Suppose we need Cu7Ag (P-6m2) with a density of 8.84 g/cm³, within 0.03 g/cm³. Which pressure achieves this? Calculations with EAM in LAMMPS 22 Jul 2025 will tell. Calculations are available only at the following settings: 0, 3, 6, 9 and 12 GPa.

At 0 GPa, the first result is 8.32 g/cm³.

So far the result is too low. We know that pressure raises the density. Following that, the next run uses 3 GPa and yields 8.52 g/cm³.

Drawing a straight line through the last two points gives an estimate of about 7.8 GPa. We run the nearest setting, 9 GPa, and get 8.85 g/cm³.

So 9 GPa is the answer, giving 8.85 g/cm³.